Finding the biaxial strain in the (001) plane that brings YNiSb (half-Heusler) to a chosen volume per atom

At which biaxial strain in the (001) plane does the volume per atom of YNiSb (half-Heusler) reach 20.84 Å³, within 0.05 Å³? Calculations with r2SCAN in GPAW 26.7.0 answer this. We can compute the crystal only at -1.6, -0.8, 0, +0.8 and +1.6 %.

A first calculation at +0.8 % yields 21.36 Å³. So far the result is too high, and physics points the way: stretching a crystal usually gives it more volume. The search therefore tries 0 % and obtains 21.09 Å³. Fitting a straight line to the last two runs, we expect the target at about −0.74 %. The run at −0.8 %, the nearest setting, returns 20.83 Å³. The value falls inside the tolerance around the target, which ends the search after three runs.

For reference, the table gathers all of these runs in the order they happened.

\begin{tabular}{lr}
\hline
strain (\%) & volume per atom (Å³) \\
\hline
0.8 & 21.36 \\
0 & 21.09 \\
-0.8 & 20.83 \\
\hline
\end{tabular}